# Biaxial strain in the (001) plane that gives Sn (I4_1/amd) the wanted density

For Sn (I4_1/amd), the density depends on the biaxial strain in the (001) plane. This search finds the biaxial strain in the (001) plane that gives a density of 7.520 g/cm³, within 0.010 g/cm³. The calculations are done with PET-OMAD-S in UPET. Runs are possible only at the following settings: -2.4, -1.6, -0.8 and 0 %.

The first run is at 0 %. It gives 7.361 g/cm³. The value so far is too low. Since stretching a crystal usually lowers its density, the next setting is taken from the side this points to. That setting is -0.8 %. It gives 7.443 g/cm³. The last two results define a straight line. This line meets the target at about -1.55 %. The next run uses the nearest setting, -1.6 %, and gives 7.522 g/cm³. This value lies within the tolerance. The search is complete after three runs.